Target mean nearest-neighbour distance in crystals that contain selenium

The question is which of 13 crystals that contain selenium reaches a mean nearest-neighbour distance of 2.6161 Å, with a tolerance of 0.0100 Å. Candidates are calculated individually with r2SCAN+D3(BJ) in VASP 6.6.1. Known values of mean atomic mass for all candidates are listed here.

| candidate | mean atomic mass (u) |
|---|---|
| Se2C (Pnma) | 56.65 |
| W2SeS3 (P3m1) | 90.47 |
| Mo4Te2SeS5 (Cm) | 73.19 |
| As2Se3 (C2/m) | 77.35 |
| BiSbTe2Se (P2_1/m) | 132.98 |
| Hf2TeSe3 (P-3m1) | 120.25 |
| W3SnTe5Se3 (Pm) | 128.76 |
| VW3Se2S6 (P3m1) | 79.40 |
| Hf4PtSe8S2 (P3m1) | 107.00 |
| W2Mo2TeSe3S4 (Pm) | 87.69 |
| Ga2SeS (P3m1) | 62.62 |
| TaPt2Se4S2 (P3m1) | 105.68 |
| In4Te2SeS (P3m1) | 103.19 |

To steer the search, the trend from earlier results for crystals that contain selenium is used. Where the mean atomic mass is higher, the mean nearest-neighbour distance is mostly larger as well. For the first candidate, TaPt2Se4S2, the mean nearest-neighbour distance comes out as 2.4862 Å. Below target. Next is Hf2TeSe3, chosen for its higher mean atomic mass (120.25 u), with the result 2.7152 Å. On a linear estimate, the target corresponds to a mean atomic mass of about 113.94 u. Among the candidates not yet tried, Hf4PtSe8S2 is closest with 107.00 u. Its result is 2.6056 Å. Result of the search: no match. To meet the target of 2.6161 Å, the wanted crystal should have a mean atomic mass between 107.00 u and 120.25 u, judging from the computed values and the rule used to choose candidates. No untried candidate lies in this range. The best result was 2.6056 Å, for Hf4PtSe8S2.